# Target ionisation energy among films that contain gallium

Among 10 films that contain gallium, we look for one with an ionisation energy of 5.173 eV within 0.040 eV. The ionisation energy is calculated for one candidate at a time with LDA in CP2K. The geometries used here come from an earlier relaxation with PBEsol.

For each candidate, the band gap has been calculated before. These values are summarised in the table that follows.

| candidate | crystal structure | film | band gap (eV) |
|---|---|---|---|
| GaInTeS(100) | Pmn2_1 | 8.2 Å | 0.42 |
| Ga2In3As2P3(11-20) | R3m | 4.1 Å | 1.63 |
| AlGa2In2As5(11-20) | R3m | 4.1 Å | 1.56 |
| GaN(10-10) | – | 8 Å, Ga at the surface | 1.64 |
| AlGa3As2P2(11-20) | R3m | 9.8 Å | 0.77 |
| GaB3P4C8(110) | – | 11 Å, Ga at the surface | 0.22 |
| Ga5As4P(11-20) | R3m | 6.0 Å | 0.18 |
| GaAlAs2(010) | Cm | 10.0 Å | 1.32 |
| Ga3InO6(100) | – | 12 Å, In at the surface | 2.04 |
| GaIn2As2P(11-20) | P3m1 | 6.2 Å | 0.36 |

Earlier results are available for films that contain gallium. They show that the ionisation energy mostly rises with the band gap, so a larger band gap points to a higher ionisation energy. This guides the selection. Starting with GaInTeS(100), the result is 5.532 eV. The result is above the target. A smaller band gap is chosen next: Ga5As4P(11-20), with 0.18 eV, which gives 5.141 eV. The crystal therefore meets the target. No further candidates were examined.